### What strain along [001] under uniaxial stress gives C (diamond) the band gap we want?

At which strain along [001] under uniaxial stress does the band gap of C (diamond) reach 4.09 eV, give or take 0.04 eV? Calculations with PBEsol in ABINIT can answer that. The choice is limited to the settings that can actually be calculated, namely -3, -2, -1 and 0 %.

To begin with, a run at −2 % gives 3.50 eV.

The value is below the target, and it is not yet clear which way the setting should change. At −3 % the result is 3.22 eV.

The linear estimate from the last two runs is about +0.1 %. The nearest setting to that is 0 %, and the run there gives 4.06 eV.

This meets the target of 4.09 eV within the tolerance, so no further runs are needed. In all, the search took three runs.